This section finds, by PBEsol calculations in the unnamed code, the biaxial strain in the (0001) plane at which the basal-plane Drude plasma energy of NbN (NiAs type) comes within 0.02 eV of 3.05 eV. Calculations are available only at -2, -1, 0, +1 and +2 %.

The first run, at 0 %, gives 3.25 eV.
The result lies above the target. To find out which way the value moves, a run at +1 % is made, giving 3.33 eV.
A straight line through the last two runs reaches the target at about -2.5 %. The nearest available setting is -2 %, which gives 3.05 eV.
This satisfies the tolerance for the target value 3.05 eV, and the search ends after three runs.